Which of 8 crystals of the NiAs type has a volume per atom of 10.489 Å³, within 0.800 Å³? The volume per atom is calculated with PBE+D3 in CP2K 2026.2, one candidate at a time.

The candidates and their known mean atomic mass:

```
candidate  mean atomic mass (u)
LuS                         104
NaSb                         72
SiC                          20
LaAs                        107
BP                           21
InTe                        121
GaN                          42
CuBi                        136
```

In earlier results for crystals of the NiAs type, mean atomic masses and volumes per atom mostly rise together: a higher mean atomic mass, a larger volume per atom. The selection follows this trend.

1. The first candidate is LuS, with a volume per atom of 19.351 Å³.
2. Since that is too high, NaSb, with a lower mean atomic mass of 72 u, is next. Result: 28.371 Å³.
3. The result for NaSb moved away from the target, against the rule of thumb, so the mean atomic mass is not all that matters. Since that is too high, BP, with a lower mean atomic mass of 21 u, is next. Result: 10.092 Å³.

It meets the target 10.489 Å³, and the search ends with this crystal.